### Finding a suitable effective electron mass among crystals that contain yttrium

The task is to find, among 12 crystals that contain yttrium, a crystal whose effective electron mass is 1.67 mₑ, to within 0.05 mₑ. Each candidate is calculated in turn with HSE06 in the unnamed plane-wave code. The following table shows the minimum direct gap of the candidates, as found in earlier calculations.

| candidate | structure | minimum direct gap (eV) |
|---|---|---|
| YScCO | P6_3mc | 2.2 |
| YGaO3 | R-3c | 5.9 |
| YCuTe2 | I-42d | 2.2 |
| YAlCO | P6_3mc | 3.1 |
| Y2Sc2InN5 | C2/m | 2.2 |
| YBiSeO2 | Cmcm | 2.8 |
| Y2TaN3O | Immm | 1.2 |
| YTaO4 | P2/c | 6.2 |
| YGaCO | P6_3mc | 3.5 |
| YScO3 | Pmn2_1 | 3.8 |
| YTaO4 | Cmc2_1 | 5.5 |
| YInCO | P6_3mc | 2.0 |

Since earlier results for crystals that contain yttrium show that a larger minimum direct gap mostly goes with a larger effective electron mass, we can use the minimum direct gap to guide the choice. We begin with Y2TaN3O. Its effective electron mass comes out as 0.26 mₑ. That is too low, so the next candidate should have a larger minimum direct gap: YTaO4 (P2/c), at 6.2 eV. It gives 1.64 mₑ. That is close enough to 1.67 mₑ, and the search ends with this crystal.